Screening crystals that contain gallium for a target volume per atom

Which of 10 crystals that contain gallium has a volume per atom of 16.6 Å³ within 0.6 Å³? The volume per atom is calculated with PBEsol in VASP, one candidate at a time. Known values of mean atomic mass for the candidates are given below.

| candidate | structure | mean atomic mass (u) |
|---|---|---|
| GaInAs2 | Ima2 | 84 |
| GaSb2 | I4/mcm | 104 |
| Ga2InN3 | P3m1 | 49 |
| Ga15InAs16 | I-43m | 74 |
| La2GaP3 | P-4m2 | 73 |
| GaCdH5 | P4/mmm | 27 |
| GaSbAs2 | P-4m2 | 85 |
| Ga3Au10Sn3 | P1 | 158 |
| GaIn7As8 | F-43m | 92 |
| Ga2AsN | P1 | 57 |

Earlier results for crystals that contain gallium show that those with a higher mean atomic mass mostly have a larger volume per atom, which guides the choice.

We start with GaSbAs2, whose volume per atom comes out as 27.3 Å³. The value exceeds the target, so GaCdH5, with a lower mean atomic mass of 27 u, comes next and gives 8.1 Å³. The value falls short of the target, so La2GaP3, with a higher mean atomic mass of 73 u, comes next and gives 21.9 Å³. A straight line through the last two points gives a mean atomic mass of about 55 u. We take Ga2AsN, whose mean atomic mass of 57 u is nearest among those left, and obtain 16.3 Å³. It is thus the crystal sought, identified after four runs.